Runs with r2SCAN in VASP are used to pin down the thickness of a film with (110) faces at which the mean nearest-neighbour distance of TiRu (CsCl type) equals 2.614 Å, to within 0.004 Å. Only 4.3, 8.6, 12.9 and 17.2 Å are on offer as run settings.

The first run, at 8.6 Å, gives 2.593 Å. That is too low, and one run does not show which way to go, so a second run is made at 4.3 Å. It gives 2.516 Å. The value moved away from the target, so we turn back and try 12.9 Å on the other side, which gives 2.606 Å. The value moved towards the target without reaching it, so we go further, to 17.2 Å, and get 2.615 Å. That is within the tolerance of the target, so the search stops here after four runs.